The task: find the share of Zr replaced by Ti that gives Zr3HfO8 (I-42m) a band gap of 2.803 eV, within 0.100 eV. We use PBEsol in VASP 6.6.1. Only the settings 0, 33.3, 66.7 and 100 % are available for a run, and the search stays within them.

The search begins at 100 %, which gives 2.488 eV.

The search starts at the end of the available range, but the value there is too low. As a result, every remaining candidate lies on one side, and 33.3 % comes next. It yields 3.402 eV.

Drawing a straight line through the last two results, we expect the target at about 77 %. The closest setting we can use is 66.7 %, which yields 3.162 eV.

Between 66.7 % and 100 %, which sit next to each other among the settings, the result crosses 2.803 eV. Neither value lies within the tolerance, so the search ends without a match. 100 % gives the nearest result, 2.488 eV. Interpolating linearly, the target falls at about 84 %.